Candidates: 10 crystals of space group P-3m1 that contain sulfur. Wanted: a Debye temperature of 323 K, tolerance 7 K. The Debye temperature is computed candidate by candidate with r2SCAN in the unnamed plane-wave code. For each candidate, the mean nearest-neighbour distance is already known from earlier calculations. The values are:

```
candidate  mean nearest-neighbour distance (Å)
Eu3Te2S                                 3.1291
SnPb2S3                                 2.9493
Cd3SeS2                                 2.7543
Pb3SeS2                                 3.0081
MgCdS2                                  2.6650
Pb3Te2S                                 3.1393
K3NaS2O8                                1.8039
Ge3SeS2                                 2.7230
Y2S3                                    2.7247
KTiS2                                   2.6526
```

Earlier results for crystals of space group P-3m1 that contain sulfur show a trend. Those with a larger mean nearest-neighbour distance mostly have a lower Debye temperature. This guides the choice of the next candidate. First: Cd3SeS2. Result: 291 K. The result is below the target. KTiS2 has a smaller mean nearest-neighbour distance (2.6526 Å) and is tried next. It gives 421 K. Drawing a straight line through the last two results gives a mean nearest-neighbour distance of about 2.7293 Å. Y2S3, at 2.7247 Å, is the nearest candidate left. Its result is 244 K. The value is too low, so the search moves to a smaller mean nearest-neighbour distance. MgCdS2 has 2.6650 Å, and its result is 327 K. This crystal fits. The search is complete after four runs.